# Finding the uniaxial strain along x at which CdGa2Se4 (I-4) reaches a target energy above the undeformed crystal

We sought the uniaxial strain along x at which the energy above the undeformed crystal of CdGa2Se4 (I-4) reaches 3.6 meV/atom, within 0.2 meV/atom, using PBE calculations in the unnamed code. Only the settings -3, -2.25, -1.5 and -0.75 % are accessible in the present set of runs.

Starting from -0.75 %, we obtain 0.2 meV/atom. At this stage the result was too low. It is known that the energy rises as the crystal is deformed further, so -1.5 % was chosen next, giving 0.9 meV/atom. Moving further in the same direction, to -3 %, yields 3.7 meV/atom. The result agrees with the target of 3.6 meV/atom within the tolerance, so the search stopped here.